Candidate search by surface energy across films with (10-10) faces

Question: which of 12 films with (10-10) faces has a surface energy of 1.96 J/m², within 0.10 J/m²? The surface energy is calculated for one candidate at a time with MACE-MPA-0 in MACE. For each candidate, the mean nearest-neighbour distance is already known from earlier calculations:

| candidate | crystal structure | film | mean nearest-neighbour distance (Å) |
|---|---|---|---|
| LuSc2N3(10-10) | P-3m1 | 8.4 Å | 2.1052 |
| AgAu(10-10) | R-3m | 6.8 Å | 2.8308 |
| NbMnP2(10-10) | P-3m1 | 8.6 Å | 2.3696 |
| Co2Cu(10-10) | P-3m1 | 6.4 Å | 2.3991 |
| Ti2CO(10-10) | R-3m | 3.5 Å | 1.9932 |
| NaSrAs(10-10) | P-62m | 20.2 Å | 3.0490 |
| Na2Li4InSb(10-10) | R-3m | 4.2 Å | 2.8471 |
| YSc2N3(10-10) | P-3m1 | 5.6 Å | 2.0444 |
| TaN(10-10) | P-62m | 10.6 Å | 2.0047 |
| HfTi2CN2(10-10) | P-3m1 | 5.3 Å | 2.0023 |
| CuAu5Sn6(10-10) | P-3m1 | 3.8 Å | 2.7561 |
| HfTi2C3(10-10) | P-3m1 | 5.5 Å | 2.0036 |

Guided by earlier results for films with (10-10) faces, where a larger mean nearest-neighbour distance mostly came with a lower surface energy, the search picks candidates accordingly. A first calculation for HfTi2C3(10-10) returns 3.70 J/m². With the result too high, the search moves to CuAu5Sn6(10-10), whose mean nearest-neighbour distance is 2.7561 Å, a larger value. It yields 0.42 J/m². On a linear estimate, the target corresponds to a mean nearest-neighbour distance of about 2.4028 Å. Running Co2Cu(10-10), the closest remaining candidate at 2.3991 Å, gives 2.20 J/m². After three runs, the search ends without a candidate. The guiding rule and the data collected place the required mean nearest-neighbour distance between 2.3991 Å and 2.7561 Å, and no remaining untried candidate lies there. Closest result: Co2Cu(10-10), with 2.20 J/m².